# A screen of crystals that contain oxygen for a chosen band gap

The aim is to find, among 13 crystals that contain oxygen, a crystal with a band gap of 3.87 eV, accepted within 0.20 eV. Each candidate is calculated separately with r2SCAN+rVV10, using VASP. The calculations start from structures that were relaxed earlier with LDA.

The following table gives the mean atomic mass of every candidate, which is known in advance.

```
candidate	structure	mean atomic mass (u)
CrAg3ClO4	P4/nmm	53
LaLuAl2O6	I-42m	46
YNbO4	P-4m2	41
RbLiO	P6_3/mmc	36
ScAl2GaO6	R3	26
WTeSe3O3	Cmm2	75
Li2TaNbO6	R-3	38
BaSrZr2O6	P4/mmm	50
NaMoO3	cubic perovskite	33
GdScO3	P3m1	50
NbIrRu2O8	Cmm2	51
LuNbSe2O2	P-4m2	76
NbInPb2O6	P4/mmm	72
```

Previous results for crystals that contain oxygen point to a common trend, in which candidates with a higher mean atomic mass mostly have a smaller band gap. This trend is used to pick the next candidate.

For the first candidate, LaLuAl2O6, the calculation gives 4.37 eV. To bring the value down, the next candidate should have a higher mean atomic mass. The choice is BaSrZr2O6, at 50 u, which gives 3.89 eV. That meets the target of 3.87 eV within the tolerance, and the search stops after two runs.